For InSb (zinc blende) I look for the share of Sb replaced by P at which the lattice parameter a comes to 6.524 Å, within 0.030 Å, using revPBE+D3(BJ) calculations in SIESTA. The runs I have available cover 0, 25, 50, 75 and 100 % and nothing in between.

At 50 % I obtain 6.217 Å. The value is too low. With only one run I cannot yet tell in which direction to move, so I make a second run at 25 %, which gives 6.378 Å. The linear estimate from the last two runs is about 2 %. The nearest setting I can use is 0 %, and there I obtain 6.541 Å. This is close enough to the target of 6.524 Å, and the search ends after three runs.

For reference, here are all of these runs in the order I carried them out.

```json
[
  {"share replaced (%)": 50, "a (Å)": 6.217},
  {"share replaced (%)": 25, "a (Å)": 6.378},
  {"share replaced (%)": 0, "a (Å)": 6.541}
]
```